The question here is at which share of As replaced by P the maximum zone-centre vibration frequency of AlAs (zinc blende) comes to 436 cm⁻¹, to within 3 cm⁻¹. Calculations with PBEsol in VASP are used to find it. Keep in mind that runs are possible at 0, 25, 50, 75 and 100 % and at no other settings.

The first run, at 25 %, gives 395 cm⁻¹. We are too low so far, but one point alone does not show the direction. A run at 50 % gives 413 cm⁻¹. A linear estimate from the last two runs points to about 82 %. The nearest setting we can use is 75 %, and it gives 423 cm⁻¹. Since the last step went the right way without going far enough, we take 100 %, further along. It yields 434 cm⁻¹. With this, the target of 436 cm⁻¹ is met within the tolerance, and we stop.

Let us collect the runs from this section in one table, keeping the order in which they were done.

| share replaced (%) | max. vibration at Γ (cm⁻¹) |
|---|---|
| 25 | 395 |
| 50 | 413 |
| 75 | 423 |
| 100 | 434 |